This section determines, by SevenNet-l3i5 calculations in SevenNet, the share of Si replaced by Sn that brings the lattice parameter a of TiSi3O8 (P3m1) to 5.4011 Å within 0.0400 Å. The set of permitted settings is restricted to 0, 33.3, 66.7 and 100 %.

Starting at 66.7 %, the result is 5.9238 Å. Too high. With one point the direction is undetermined, so the next run is at 33.3 %: 5.6976 Å. Since the value approached the target without reaching it, the setting is moved further, to 0 %, giving 5.4019 Å. The value at 0 %, 5.4019 Å, satisfies the target of 5.4011 Å.